Which of 16 crystals with the Heusler structure that contain gold has a formation energy of -0.693 eV/atom, within 0.030 eV/atom? Candidates are calculated one after another with PBEsol in VASP 6.6.1.

From previous calculations, the mean nearest-neighbour distance is available for each candidate. These values are given below.

| candidate | mean nearest-neighbour distance (Å) |
|---|---|
| LaInAu2 | 3.08 |
| AuPd2Ge | 2.71 |
| Eu2AuGe | 3.16 |
| Ni2AuPb | 2.69 |
| MgZn2Au | 2.72 |
| Au2PdSn | 2.83 |
| TmInAu2 | 2.98 |
| TiNi2Au | 2.57 |
| Au2PtSn | 2.84 |
| GaFe2Au | 2.59 |
| TiGaAu2 | 2.76 |
| Zn2CuAu | 2.63 |
| HfAu2Sn | 2.93 |
| HfZnAu2 | 2.81 |
| Ba2AuP | 3.35 |
| YbInAu2 | 2.96 |

For crystals with the Heusler structure that contain gold, earlier calculations indicate that the formation energy is mostly lower where the mean nearest-neighbour distance is larger. Candidates are selected with this in mind.

Au2PtSn is calculated first, giving -0.029 eV/atom. Since the value is too high, Ba2AuP is calculated next for its larger mean nearest-neighbour distance of 3.35 Å. The result is -0.893 eV/atom. A linear estimate from the last two results places the target near a mean nearest-neighbour distance of 3.23 Å. The closest remaining candidate, Eu2AuGe at 3.16 Å, yields -0.750 eV/atom. The linear estimate based on the last two results is a mean nearest-neighbour distance of 3.08 Å. LaInAu2, with 3.08 Å, is the closest candidate left, and -0.700 eV/atom is obtained. With four runs made in total, this crystal is identified as the one sought.